The task is to find the thickness of a film with (11-20) faces at which NaCrS2 (R-3m) has a mean nearest-neighbour distance of 2.46 Å, within 0.01 Å. Each trial is a PET-OMat-S calculation in UPET 0.3.1. We are restricted to the settings 3.5, 5.3, 7.1 and 8.8 Å, since runs are possible at these and at no others.

A first calculation at 7.1 Å yields 2.44 Å. The value is below the target. One run alone does not show the direction to move in, so we try 8.8 Å next and obtain 2.46 Å. The target is reached at 8.8 Å, where the value is 2.46 Å, after two runs.